## Tuning the Drude plasma energy of Ta (bcc) by biaxial strain in the (001) plane

At which biaxial strain in the (001) plane does the Drude plasma energy of Ta (bcc) reach 8.92 eV, within 0.01 eV? Calculations with r2SCAN in the unnamed code answer this. Runs are available only at -1.5, -0.75, 0, +0.75 and +1.5 %.

The run at 0 % comes first and gives 8.87 eV. The value is below the target. To find the direction, a second run is made at +0.75 %, giving 8.80 eV. A linear estimate from the last two results puts the target near -0.54 %. The closest setting is -0.75 %, which gives 8.91 eV. This is within the tolerance. The search ends after three runs.